**Tuning the net spin moment per atom of Mn3Ni3Sn2 (Amm2) through the biaxial strain in the (001) plane**

For Mn3Ni3Sn2 (Amm2), we search for the biaxial strain in the (001) plane that gives a net spin moment per atom of 0.844 μB, within 0.006 μB, using vdW-DF-C09 as implemented in SIESTA. The calculations start from structures relaxed with PBEsol. We compute this quantity only at -2.4, -1.2, 0, +1.2 and +2.4 %.

Starting at +2.4 %, we obtain a value of 0.955 μB. The search starts at one end of the range, where the value turns out too high. The remaining settings all lie on one side, and the run with 0 % returns 0.863 μB. We continue in the same direction to −2.4 %, because the last step did not go far enough, and obtain 0.813 μB. From a linear estimate, the target lies at about −0.9 %. The nearest setting we can use is −1.2 %, and it yields 0.833 μB. The results for −1.2 % and 0 % enclose the target of 0.844 μB, but the available settings do not allow a closer approach. The nearest result comes from −1.2 % and equals 0.833 μB. Linear interpolation gives an estimate of about −0.8 % for the target.